Among 12 crystals that contain selenium, a crystal with a maximum zone-centre phonon frequency without LO shift of 232.6 cm⁻¹ (tolerance 6.0 cm⁻¹) is sought. Each candidate is calculated separately with PET-OMAD-S in UPET.

Known values of mean atomic mass for all candidates:

```
candidate	structure	mean atomic mass (u)
ZnHgSe2	R3m	106.0
Hf2Ge2SeS	P4mm	102.2
PtPbTeSe	P4/mmm	152.2
Mg3Se2S	Imm2	43.8
TlCu2Se2	I4/mmm	97.9
LiAuSe	P4/mmm	94.3
TiSe	WC type	63.4
Sn6Te2Se3S	Pm	103.0
WSeO6	P4mm	44.9
Pb4Te2SeS	R3m	149.4
Zn7HgTe2Se6	Amm2	86.7
Ga4Te2SeS	Cm	80.6
```

The choice is guided by earlier results for crystals that contain selenium: in these, the maximum zone-centre phonon frequency without LO shift is mostly lower where the mean atomic mass is higher. Run 1, LiAuSe: 319.2 cm⁻¹. The value is too high. Sn6Te2Se3S, with its higher mean atomic mass of 103.0 u, is calculated next and yields 169.6 cm⁻¹. Linear estimate: target at mean atomic mass ≈ 99.3 u. Nearest remaining candidate: TlCu2Se2, mean atomic mass 97.9 u. Result: 194.8 cm⁻¹. Outcome: no match. Expected range of mean atomic mass, derived from the results so far and the search rule: 94.3 u to 97.9 u. Untried candidates within this range: none. Closest computed value: 194.8 cm⁻¹, for TlCu2Se2. Runs performed: three runs.